At which biaxial strain in the (001) plane does the volume per atom of TiO2 (rutile) reach 10.45 Å³, within 0.02 Å³? Calculations with PBE in CP2K 2026.2 answer this. Runs can only be done at -1.5, -0.75, 0, +0.75 and +1.5 %.

At 0 %, the first value is 10.66 Å³. So far the result is too high. It is known that stretching a crystal usually gives it more volume. This points to -1.5 % as the next setting, which gives 10.45 Å³. This is within the tolerance. The search is complete.